This part of the data set asks at which strain along [0001] under uniaxial stress the minimum direct gap of K4CdP2 (R-3m) reaches 0.992 eV, within 0.005 eV. The answer comes from calculations with LDA in VASP 6.6.1. Within this data set, results can only be looked up at 0, +1, +2 and +3 %.

A first run is made at +1 %. It gives 0.957 eV. This is too low. With one run it is not yet clear which way to go, so a second run is made at +2 %. It gives 0.922 eV. Following a straight line through the two most recent runs, the target would be met at roughly 0.0 %. At 0 %, the nearest setting, the result is 0.991 eV. The result is within the tolerance, so the search stops here.